Which biaxial strain in the (001) plane gives ScGa3O6 (Cm) a density of 5.28 g/cm³, within 0.01 g/cm³? This is determined with MACE-MPA-0 in MACE. The settings open to calculation are -3.6, -2.4, -1.2 and 0 %, and no others.

The first run, at −1.2 %, gives 5.12 g/cm³. The value so far is too low. Since stretching a crystal usually lowers its density, the next run uses −3.6 %, which gives 5.29 g/cm³. The result is within the tolerance, and the search stops.